### Searching crystals of four elements for a wanted effective hole mass

Here we have 11 crystals of four elements, and we want the one whose effective hole mass is 2.60 mₑ, give or take 0.10 mₑ. The effective hole mass of each candidate gets calculated with r2SCAN in VASP, one after the other. Just so it's clear where the structures come from, they had been relaxed with PBE beforehand, not with the method used for these values.

From earlier calculations we already know the minimum direct gap of each candidate:

```
candidate,structure,minimum direct gap (eV)
NaLiTa2Se6,R3,0.896
Cs2BiAsO4,C2,2.697
YInSi2O7,C2,4.091
SrHfAl2O6,P4/mmm,3.149
SiGe7Sn2C10,C2,1.720
TaSi2BiO8,I-4m2,2.010
ZrSi2GeO8,P2/m,1.967
AlGa2AsP2,P3m1,1.523
Cu6Hg3As4S12,R3,0.448
Al5Ga2InN8,P-42m,2.870
AlIn4As2P3,R3m,0.702
```

Because earlier results for crystals of four elements show a larger minimum direct gap mostly paired with a larger effective hole mass, the minimum direct gap guides which candidate to try.

1. Starting with SrHfAl2O6, we get an effective hole mass of 0.87 mₑ.
2. This undershoots. The search turns to YInSi2O7, whose minimum direct gap is larger at 4.091 eV. The result is 2.60 mₑ.

Here we have it: this crystal is the one we wanted.